Task: among 9 crystals that contain sodium, find one with an effective hole mass of 1.628 mₑ ± 0.040 mₑ. Each candidate is calculated separately with PBEsol in ABINIT.

Previous calculations provide the minimum direct gap for each candidate, shown in the table.

| candidate | structure | minimum direct gap (eV) |
|---|---|---|
| NaLiTa2O6 | Amm2 | 3.0 |
| NaCu3O2 | R-3m | 1.3 |
| Na2Te | antifluorite | 2.0 |
| NaCuH2O2 | C2 | 2.2 |
| Na3AuO | Pm-3m | 1.0 |
| NaCuH2S2 | C2 | 2.6 |
| NaCuH2Se2 | C2 | 2.1 |
| Na2Se | antifluorite | 2.0 |
| NaSbO3 | Cmcm | 1.0 |

The minimum direct gap serves as a guide here, since earlier results for crystals that contain sodium show that a larger minimum direct gap mostly comes with a larger effective hole mass.

1. Starting with Na2Se, the effective hole mass comes out at 0.731 mₑ.
2. The value falls short of the target, so the next candidate has a larger minimum direct gap. NaLiTa2O6, at 3.0 eV, gives 1.651 mₑ.

It meets the target 1.628 mₑ, and the search ends with this crystal.